The pressure at which the minimum direct gap of LuNbO4 (P-4m2) comes to 2.454 eV, within 0.007 eV, is sought. Calculations were performed with r2SCAN in VASP 6.6.1. No settings other than 0, 5, 10 and 20 GPa were considered in the calculations.

The first run, at 0 GPa, gives 2.401 eV. The extreme setting used first gave too low a value. Consequently, only the settings on one side were left to be tried, and the run with 10 GPa followed, yielding 2.490 eV. The last two runs, joined by a straight line, place the target at about 6.0 GPa. At 5 GPa, the nearest setting available, 2.449 eV is obtained. The target 2.454 eV is thereby reached within the tolerance, and no further runs were made.